Using PBE in VASP 6.6.1, we determine the pressure at which K5Br2N (P4/mmm) attains a lattice parameter c of 11.345 Å, to within 0.020 Å. We compute this quantity only at 0, 0.5, 1 and 2 GPa.

We start at 1 GPa and obtain 11.526 Å. Because pressure usually shortens the lattice parameters and the present value is too high, we choose 2 GPa as the next setting. It gives 11.358 Å. This result lies within the tolerance, and the search ends.